Which of 8 crystals of space group C2/m that contain germanium has a volume per atom of 14.062 Å³, within 0.700 Å³? We calculated the volume per atom with r2SCAN in VASP, one candidate at a time.

The table lists the mean atomic mass of each candidate, which was already known.

| candidate | mean atomic mass (u) |
|---|---|
| HfGe3O8 | 43.7 |
| GeSb2Te4 | 118.1 |
| Ge5Se3S2 | 66.4 |
| Al4GeO8 | 23.7 |
| ZrHf2GeO8 | 54.1 |
| ZrGe3O8 | 36.4 |
| TiGe3O8 | 32.8 |
| SiGeSn2 | 84.5 |

The choice of candidates followed a trend from earlier results for crystals of space group C2/m that contain germanium. In these, the mean atomic mass and the volume per atom mostly rise together. We began with ZrHf2GeO8, which gives 11.713 Å³. The result falls short of the target. SiGeSn2, with its higher mean atomic mass of 84.5 u, gives 27.865 Å³. A straight line through the last two results points to a mean atomic mass near 58.5 u. The nearest candidate left is Ge5Se3S2 (66.4 u), and it gives 21.108 Å³. The search ends here with no result. The mean atomic mass sought lies between 54.1 u and 66.4 u, as follows from the computed values and the search rule. None of the uncomputed candidates falls in this window. The closest result remains that of ZrHf2GeO8, at 11.713 Å³, against a target of 14.062 Å³.